**Finding the pressure that gives LiCuCl2 (R-3m) a chosen lattice parameter a**

We seek the pressure at which LiCuCl2 (R-3m) has a lattice parameter a of 3.5502 Å, to within 0.0100 Å, and we use PBE in CP2K 2026.2 to find it. The calculations cover only the settings 0, 3, 6, 9 and 12 GPa.

The first run, at 0 GPa, gives 3.6915 Å. The value so far is too high. Since pressure usually shortens the lattice parameters, the next run moves to 3 GPa, which gives 3.6148 Å. From a linear estimate through the last two points, the target lies at about 5.5 GPa. At 6 GPa, the closest available setting, the calculation gives 3.5546 Å. This meets the target 3.5502 Å within the tolerance and ends the search after three runs.